Target: a volume per atom of 14.166 Å³ ± 0.004 Å³ for TaWSi4 (C2/m). Setting varied: biaxial strain in the (010) plane. Method: CHGNet 0.3.0 in the chgnet package. Runs are available only at -1.2, 0, +1.2 and +2.4 %.

At 0 %, the starting point, the result is 14.185 Å³.

Because stretching a crystal usually gives it more volume, a value that is too high calls for a move toward -1.2 %. That run gives 14.166 Å³. The search is complete after two runs, since this value is within the tolerance.